### Searching crystals of four elements for a crystal with a target minimum direct gap

The task was to identify, among 13 crystals of four elements, a crystal with a minimum direct gap of 0.8 eV ± 0.1 eV. I calculated candidates one by one using PBE in VASP.

From earlier calculations I already have the volume per atom for every candidate, as shown in the following table.

```
candidate    structure  volume per atom (Å³)
Sr2ScS3F          I4mm                 24.65
MgMoPb2O6         I4/m                 12.93
GeSnSb4Te8          P1                 34.97
CaZnPt2F12         P-1                 14.51
Ca6SbAsN2        Fm-3m                 22.45
AlGa2As2P        I-4m2                 22.70
Sc2AlInN4         Imma                 11.24
MgCd3Te2S2        P3m1                 30.12
Sr2ZrPbO6         Amm2                 15.26
MgScGaO4           R3m                 11.60
Ca2TiPbO6       P4/mmm                 13.54
Al2Ag2TeSe3         C2                 26.74
Mg2Hg2SeS3        P3m1                 25.89
```

Among crystals of four elements, earlier results indicate that a larger volume per atom usually comes with a smaller minimum direct gap. This tells me which candidate to try.

1. Starting candidate: Sr2ScS3F, result 1.9 eV.
2. To bring the value down, I picked GeSnSb4Te8, with a larger volume per atom (34.97 Å³), and got 0.2 eV.
3. From a straight line through the last two results, the target lies at a volume per atom of about 31.33 Å³. The run for MgCd3Te2S2, the nearest remaining candidate at 30.12 Å³, gave 0.3 eV.
4. To bring the value up, I picked Mg2Hg2SeS3, with a smaller volume per atom (25.89 Å³), and got 0.5 eV.

After four runs, I am ending the search without a match. Based on the results so far and the rule guiding the search, the crystal I am looking for should have a volume per atom between 24.65 Å³ and 25.89 Å³, but none of the untried candidates falls in that range. The closest result was that of Mg2Hg2SeS3, with 0.5 eV.